We want the pressure at which SrHfCu2Sb4 (P4mm) has a lattice parameter c of 9.732 Å. A tolerance of 0.030 Å is allowed. The runs use PBE in CP2K. Runs are possible only at 0, 2, 4 and 6 GPa.

First run: 0 GPa. Result: 10.141 Å. The current result is too high. We know that pressure usually shortens the lattice parameters. So we move to 4 GPa. The result there is 9.789 Å.

The value moved the right way. It is still short of the target. At 6 GPa, further on, it is 9.643 Å. The search ends without a match. The target of 9.732 Å falls between the results for 4 GPa and 6 GPa. These are neighbouring settings, but both miss the tolerance. We report 4 GPa, which gives 9.789 Å. Linear interpolation puts the target near 4.8 GPa.

Below are all the runs from above. They appear in the order in which they were made.

```
pressure (GPa)	c (Å)
0	10.141
4	9.789
6	9.643
```